## Candidates among crystals that contain bromine for a required effective electron mass

The task is to find, among 13 crystals that contain bromine, one whose effective electron mass equals 0.474 mₑ within 0.010 mₑ. Each candidate is calculated in turn with GPAW at the PBE level.

For each candidate, the band gap from earlier calculations is given in the table below.

```
candidate,band gap (eV)
K3PBr6 (Fm-3m),2.55
RbAgIBr (R3m),2.10
Mn2BiBr (P-6m2),0.35
LiAgIBr (R3m),1.97
Tl3PBr6 (Fm-3m),0.62
CsRb3H2Br2 (I4/mmm),2.79
CsRb2Sn3Br9 (P-3m1),0.63
Cs2Li2Br3Cl (P4mm),4.11
Cs2Sr2Br3Cl3 (P-4m2),4.51
KInBr2 (P-3m1),2.70
SrAgSeBr (P4/nmm),0.71
LiTlBr2 (P4/mmm),1.86
Na4BrF3 (Pm-3m),4.98
```

Earlier results for crystals that contain bromine show that a larger band gap mostly goes with a larger effective electron mass. This is used to guide the choice of candidates.

The first candidate is Cs2Sr2Br3Cl3, and its effective electron mass comes out as 0.398 mₑ. As the value lies below the target, Na4BrF3 is selected, having a larger band gap of 4.98 eV. It gives 0.481 mₑ. The search is ended here, since this crystal is the one sought. It was found after two runs.